Calculations with PBE+D3(BJ), run in CP2K 2026.2, are used to find the biaxial strain in its plane at which Sb2Te2O (single layer) has a minimum direct gap of 1.051 eV to within 0.010 eV. The crystal structures had been relaxed beforehand with PBE. The available settings are limited to -1.5, -0.75, 0, +0.75 and +1.5 %.

The search starts at 0 %, which gives 1.010 eV.

The result falls short of the target. To find the direction, a second run is made at +0.75 %, which gives 1.074 eV.

No available setting gives 1.051 eV within the tolerance. The neighbouring settings 0 % and +0.75 % bracket it, and +0.75 % is the closer, with 1.074 eV. On a straight line between them, the target is reached at about +0.48 %.